The aim here is to find which of 9 films with (10-10) faces has a surface energy of 3.965 J/m² within 0.100 J/m², calculating the surface energy with r2SCAN in VASP 6.6.1 for one candidate at a time. Earlier calculations give the mean nearest-neighbour distance of every candidate, and these values are collected in the following table.

| candidate | crystal structure | film | mean nearest-neighbour distance (Å) |
|---|---|---|---|
| Nb6C5N(10-10) | P-31m | 13.8 Å | 2.173 |
| ZnTe(10-10) | P6_3mc | 11.1 Å | 2.583 |
| MgPb3S4(10-10) | R-3m | 3.5 Å | 2.560 |
| MgAl2AgAu2(10-10) | P-3m1 | 11.6 Å | 2.639 |
| PdTe(10-10) | NiAs type | 7.2 Å | 2.734 |
| BeS(10-10) | wurtzite | 14.8 Å | 2.067 |
| LiC6(10-10) | P6/mmm | 7.5 Å | 1.484 |
| ZnS(10-10) | P6_3mc | 4.4 Å | 2.179 |
| InAg3(10-10) | P-3m1 | 7.8 Å | 2.863 |

Among films with (10-10) faces, a larger mean nearest-neighbour distance has mostly gone along with a lower surface energy in earlier results, which served as a guide in this search. The search begins with ZnS(10-10), which gives a surface energy of 0.909 J/m². To raise the value, the search moves to a smaller mean nearest-neighbour distance and takes LiC6(10-10) (1.484 Å), which gives 3.984 J/m². LiC6(10-10) meets the target with 3.984 J/m², close to 3.965 J/m², after two runs in all.